The maximum zone-centre phonon frequency without LO shift across crystals of space group P2/m and the search for a match

We searched 14 crystals of space group P2/m for a maximum zone-centre phonon frequency without LO shift of 176.85 cm⁻¹ (within 20.00 cm⁻¹). The maximum zone-centre phonon frequency without LO shift of each candidate was computed in turn with PET-OMat-S in UPET 0.3.1.

The bulk modulus of each candidate is known from earlier calculations and is listed below.

```
candidate,bulk modulus (GPa)
Co2NiRuSi8,163
NiSbTe4,39
YScGaInN4,159
TiWCN,289
Cd3Ni4Ge3,100
FeCoNiPt,193
NbCrC,224
Au3PdSb,75
MnCoSb4,89
TiTaNb2C4,284
CoCu2Ag,131
Mn2FeNi,105
ZrHf2WN4,278
TaNbC,222
```

Earlier results for crystals of space group P2/m show that those with a higher bulk modulus mostly have a higher maximum zone-centre phonon frequency without LO shift, and we use this to guide the choice among them. For Mn2FeNi, the first candidate, we obtain 276.97 cm⁻¹. To bring the result down, we pick a crystal with a lower bulk modulus, namely Au3PdSb (75 GPa), and obtain 163.49 cm⁻¹. This is within the tolerance of the target value, so this crystal is the one we were looking for, found after two runs.